The in-plane stress of HfTiSi2Ge2 (F222) should reach -7.703 GPa, within 0.700 GPa. The biaxial strain in the (001) plane needed for this is found from PBEsol calculations in the unnamed code. Calculations are available only at the following settings: -2.4, -1.2, +1.2 and +2.4 %.

The search begins at +2.4 %, with a result of 5.721 GPa. The value so far is too high. Since more stretching needs more tensile stress, the next run uses -1.2 %, which gives -3.702 GPa. A straight line through the two latest runs gives about -2.7 %. Rounded to the nearest setting, -2.4 %, the run yields -8.184 GPa. This is within the tolerance, which ends the search after three runs.